We search for the thickness of a film with (11-20) faces that brings the mean nearest-neighbour distance of MgTe (wurtzite) to 2.7485 Å within 0.0010 Å, using PBEsol in VASP 6.6.1. The available runs cover 6.8, 11.4, 16 and 20.5 Å and no settings in between.

A first calculation at 20.5 Å returns 2.7635 Å. The search opens at the extreme end of the range, and the result there is too high. That leaves settings on one side only. We run 16 Å next and obtain 2.7577 Å. We need to go further in the same direction and run 6.8 Å, which returns 2.7387 Å. With the target bracketed by 6.8 Å and 16 Å, the next setting is 11.4 Å. It returns 2.7483 Å. The result lies within the tolerance, which ends the search after four runs.